Tuning the density of ZrHf3O8 (P-42m) through the share of Hf replaced by Ti

The question is at which share of Hf replaced by Ti the density of ZrHf3O8 (P-42m) reaches 4.99 g/cm³, to within 0.20 g/cm³. Calculations with VASP at the PBEsol level are used to answer it. Calculations are, however, available only at 0, 33.3, 66.7 and 100 %, so the answer must be drawn from these settings alone.

The calculation at 33.3 % returns 8.15 g/cm³.

As the value is above the target and the direction is not yet known, a second point is taken at 0 %, giving 9.61 g/cm³.

The direction was wrong. A run at 100 %, on the opposite side, gives 5.01 g/cm³.

This falls within the tolerance, and the search concludes after three runs.